For ZrHfO4 (Pmmn), the volume per atom depends on the biaxial strain in the (001) plane. We look for the setting that gives 11.26 Å³, within 0.03 Å³, using r2SCAN in VASP. The choice is restricted. Runs are possible at -1.5, -0.75, 0, +0.75 and +1.5 %, and not at values in between.

The first run, at -0.75 %, gives 10.99 Å³.

Here the result is too low. Since stretching a crystal usually gives it more volume, we can tell where to look rather than guess. The next run uses 0 %, and it yields 11.12 Å³.

From the last two points, a straight line predicts the target at roughly +0.81 %. At +0.75 %, the nearest available setting, we get 11.25 Å³.

This is within the tolerance of the target, so the search ends after three runs.

All runs mentioned above are shown in the table below. Their order follows the order of the work.

```
strain (%)  volume per atom (Å³)
-0.75                      10.99
0                          11.12
0.75                       11.25
```